**Finding the biaxial strain in the (0001) plane that gives AlIn3O6 (R3) a chosen volume per atom**

I looked for the biaxial strain in the (0001) plane at which the volume per atom of AlIn3O6 (R3) reaches 11.84 Å³, within 0.02 Å³, by calculating it with SevenNet-l3i5 in SevenNet 0.13.0. Only -1.6, -0.8, 0, +0.8 and +1.6 % can be used as settings.

The first run, at +1.6 %, gives 12.17 Å³.

The value so far is too high. Since stretching a crystal usually gives it more volume, I moved to 0 %, which gave 11.95 Å³.

A linear estimate from the last two points gives about -0.80 %, so I chose the nearest available setting, -0.8 %. This yields 11.85 Å³.

That is close enough to the target of 11.84 Å³, and no further runs were needed.